# Finding a given lattice parameter a among crystals with the cubic perovskite structure that contain oxygen

Among 12 crystals with the cubic perovskite structure that contain oxygen, the aim is one with a lattice parameter a of 3.8565 Å, within 0.0100 Å. Candidates are calculated one after another with PBEsol in GPAW 26.7.0. For every candidate, the mean atomic mass is known in advance:

| candidate | mean atomic mass (u) |
|---|---|
| SnSiO3 | 39.0 |
| SrPbO3 | 68.6 |
| MoPbO3 | 70.2 |
| SrTiO3 | 36.7 |
| LaVO3 | 47.6 |
| BaIrO3 | 75.5 |
| TiBiO3 | 61.0 |
| GeSiO3 | 29.7 |
| YTiO3 | 37.0 |
| LaTiO3 | 47.0 |
| VPbO3 | 61.2 |
| ScTiO3 | 28.2 |

Earlier results for crystals with the cubic perovskite structure that contain oxygen show that those with a higher mean atomic mass mostly have a larger lattice parameter a. I used this to choose the candidates.

YTiO3 comes first. The calculation gives 3.8444 Å.

The result is below the target, so I took SnSiO3, with a higher mean atomic mass of 39.0 u. It gives 3.6797 Å.

Contrary to expectation from mean atomic mass, the result for SnSiO3 lies further from the target. The search continues with another candidate. Since the value is too low, the next choice is TiBiO3, whose mean atomic mass is higher at 61.0 u. The result is 3.9251 Å.

The result is above the target, so I took LaVO3, with a lower mean atomic mass of 47.6 u. It gives 3.8502 Å.

This is the crystal in question. The search is finished after four runs.